A search among crystals of space group C2/m for a given longitudinal speed of sound

We searched among 10 crystals of space group C2/m for one with a longitudinal speed of sound of 7.832 km/s, within 0.200 km/s, calculating the longitudinal speed of sound with PBE in the unnamed plane-wave code for one candidate at a time. As a guide to the search, the table below lists the mean atomic mass of each candidate, which is already known.

| candidate | mean atomic mass (u) |
|---|---|
| NaCuO2 | 30 |
| Hf3Ti2N5 | 70 |
| AlGa6N7 | 39 |
| KHf2BiO6 | 70 |
| InAg7O4 | 78 |
| InAu7O4 | 130 |
| InCu7O4 | 52 |
| HfSnO4 | 60 |
| GaAlSb2 | 85 |
| HfTiMo2C4 | 58 |

Earlier results for crystals of space group C2/m link a higher mean atomic mass to a lower longitudinal speed of sound in most cases, and this tendency served as a guide in choosing among them. The search started with Hf3Ti2N5, whose longitudinal speed of sound comes out as 6.621 km/s. The value falls short of the target, and we therefore selected HfTiMo2C4, whose mean atomic mass of 58 u is lower. Its calculation gives 7.713 km/s. This candidate is accordingly the crystal in question, which brought the search to an end.